The question is which of 15 crystals that contain copper has a mean nearest-neighbour distance of 2.4750 Å, within 0.0300 Å. I calculate the mean nearest-neighbour distance for one candidate at a time with AM05 in VASP 6.6.1.

The mean atomic mass is already known for each candidate:

| candidate | structure | mean atomic mass (u) |
|---|---|---|
| VCu3SeS3 | R3m | 52.09 |
| CuAuSn | I4/mmm | 126.41 |
| Cu2O | antifluorite | 47.70 |
| Cu2Pt | Cmcm | 107.39 |
| ScGaCu2O4 | P-3m1 | 38.22 |
| Al3Cu2Ru | P4/mmm | 51.52 |
| Ti3Cu4 | I4/mmm | 56.83 |
| Cu3AsSe2S2 | Cmm2 | 60.95 |
| LiNi3Cu3Ge | Amm2 | 55.79 |
| AlCuRu2 | I-4m2 | 73.17 |
| NiCu2 | Cmcm | 61.93 |
| InCuAgIr | Pmmm | 119.61 |
| ZnCu2SiTe4 | I-42m | 91.37 |
| CuPbH4 | P4/mmm | 45.80 |
| La2CuO4 | I4/mmm | 57.91 |

I guide the choice by a trend seen in earlier results for crystals that contain copper: those with a higher mean atomic mass mostly have a larger mean nearest-neighbour distance. The first candidate is CuAuSn, which gives 2.6653 Å. Since the result exceeds the target, I choose Cu2Pt, with a lower mean atomic mass of 107.39 u. It yields 2.5812 Å. A straight line through the last two results puts the target at a mean atomic mass of about 83.37 u. Among the remaining candidates, ZnCu2SiTe4 comes nearest (91.37 u). It gives 2.5550 Å. Linear estimate from the last two results: the target at a mean atomic mass near 42.45 u. The closest remaining candidate is CuPbH4, with 45.80 u, and it yields 1.8425 Å. With the result below the target, I go to a higher mean atomic mass and calculate AlCuRu2 (73.17 u). It gives 2.6176 Å. I estimate with a straight line through the last two results that the target lies at a mean atomic mass of about 68.13 u. The nearest remaining candidate, NiCu2 (61.93 u), gives 2.4623 Å. This is the crystal sought. The search is complete.